Calculations with PBE in Quantum ESPRESSO 7.5 are used to find a suitable thickness of a film with (110) faces for CdTe (zinc blende). The target is an electron affinity of 3.901 eV. The tolerance is 0.030 eV. Calculations are restricted to the settings 4.7, 7, 9.4 and 11.7 Å.

The search starts at 7 Å. The result is 3.799 eV. This value is too low. A single run does not show which direction raises it. A second run is therefore made at 9.4 Å. It gives 3.904 eV. This value lies within the tolerance. The search is complete after two runs.